We want the pressure at which CaF2 (fluorite) has a heat capacity at 300 K of 21.4 J/(K·mol of atoms), give or take 0.1 J/(K·mol of atoms). The runs below use PBEsol in VASP. The choice is limited to 0, 4, 8 and 16 GPa, so any answer has to be one of those.

A first calculation at 0 GPa comes out at 22.5 J/(K·mol of atoms).

Too high on the first try, and that try was already at one end of the range. So the remaining candidates all lie on one side, and the next run uses 8 GPa, giving 21.4 J/(K·mol of atoms).

The result is within the tolerance around the target, which ends the search after two runs.